We searched among 12 crystals of three elements for one with a maximum zone-centre phonon frequency without LO shift of 565.86 cm⁻¹, within 20.00 cm⁻¹, calculating the maximum zone-centre phonon frequency without LO shift with MACE-MPA-0 in MACE 0.3.16 for one candidate at a time. For each candidate, the mean nearest-neighbour distance obtained in earlier calculations is given in the table below.

\begin{tabular}{lrr}
\hline
candidate & structure & mean nearest-neighbour distance (Å) \\
\hline
Nb3Al3C4 & P3m1 & 2.130 \\
Fe2NiPt & Cmmm & 2.623 \\
NbCuS3 & C2/m & 2.258 \\
Mg2CdAu & Heusler & 2.922 \\
LiAgO & R3m & 2.125 \\
Hf2GeO6 & Immm & 2.108 \\
Hf3W2N5 & R-3m & 2.222 \\
CoNiRu & P3m1 & 2.521 \\
Al10CoMo & R-3 & 2.676 \\
NbMoN2 & Pmma & 2.201 \\
InNi6Sn & P-6m2 & 2.556 \\
TaNb4N5 & I4/mmm & 2.186 \\
\hline
\end{tabular}

Earlier results for crystals of three elements link a larger mean nearest-neighbour distance to a lower maximum zone-centre phonon frequency without LO shift in most cases, and this tendency served as a guide in choosing among them. For the first candidate, Al10CoMo, we obtain a maximum zone-centre phonon frequency without LO shift of 331.47 cm⁻¹. This is below the target, so we turned to a crystal with a smaller mean nearest-neighbour distance, namely NbCuS3 (2.258 Å), which gives 410.93 cm⁻¹. As the value lies below the target, the search continued with Hf2GeO6, which has a smaller mean nearest-neighbour distance of 2.108 Å and gives 640.81 cm⁻¹. A straight line through the last two results puts the target at a mean nearest-neighbour distance of about 2.157 Å. Of those left, Nb3Al3C4 comes nearest (2.130 Å), and it gives 620.03 cm⁻¹. This is above the target, so we turned to a crystal with a larger mean nearest-neighbour distance, namely Hf3W2N5 (2.222 Å), which gives 479.72 cm⁻¹. Going by a linear estimate through the last two results, the target lies at a mean nearest-neighbour distance near 2.166 Å. Among the remaining crystals, TaNb4N5 is closest with 2.186 Å, and it gives 555.48 cm⁻¹. This crystal is therefore the one sought, and the search ended after six runs.